Finding the right pressure for the lattice parameter c of Ge2Se6C (C222)

In this part we want to find the pressure at which the lattice parameter c of Ge2Se6C (C222) reaches 6.8799 Å, within 0.0040 Å. To answer this we ran calculations with PBE in the unnamed plane-wave code. Only the settings 0, 1.5, 3 and 4.5 GPa were possible for the runs.

The first run, at 1.5 GPa, gives 6.9094 Å.

So far the value is too high. We know that pressure usually shortens the lattice parameters, so the next step was 3 GPa, which gave 6.8804 Å.

That lies within the tolerance of the target, so no more runs are needed.